Which of 10 crystals with the wurtzite structure has a band gap of 4.47 eV, within 0.20 eV? The band gap is calculated with HSE06 in VASP, one candidate at a time. The crystal structures were relaxed beforehand with PBEsol.

The table below gives the mean atomic mass of each candidate, known in advance.

| candidate | mean atomic mass (u) |
|---|---|
| BeS | 20.5 |
| BiSb | 165.4 |
| CdO | 64.2 |
| BP | 20.9 |
| LiI | 66.9 |
| AlN | 20.5 |
| NiSe | 68.8 |
| ZnSe | 72.2 |
| HgTe | 164.1 |
| ZnS | 48.7 |

The search relies on a trend seen in earlier results for crystals with the wurtzite structure. Those with a higher mean atomic mass mostly have a smaller band gap. First comes ZnS, with a band gap of 3.54 eV. That is too low, so the next candidate has a lower mean atomic mass: BP, with 20.9 u. It gives 1.67 eV. The result for BP moved away from the target, against the rule of thumb. So the mean atomic mass is not all that counts. The search goes on. Since the value is too low, BeS is chosen next for its lower mean atomic mass, 20.5 u. It gives 4.61 eV. This crystal meets the target, which ends the search after three runs.